At which strain along [110] under uniaxial stress does the volume per atom of Cu2HgGeS4 (I-42m) equal 20.055 Å³, within 0.008 Å³? Calculations with r2SCAN in VASP settle it. The search is limited to 0, +0.75, +1.5 and +2.25 %. Runs cannot be made at any other setting.

The first run is at 0 %. It gives 19.903 Å³.

The value so far is too low. It is known that stretching a crystal usually gives it more volume. The next setting is therefore +0.75 %. It gives 19.956 Å³.

The last two runs define a straight line. It meets the target near +2.15 %. The run is made at +2.25 %, the nearest setting, and gives 20.053 Å³.

This lies within the tolerance. The search took three runs.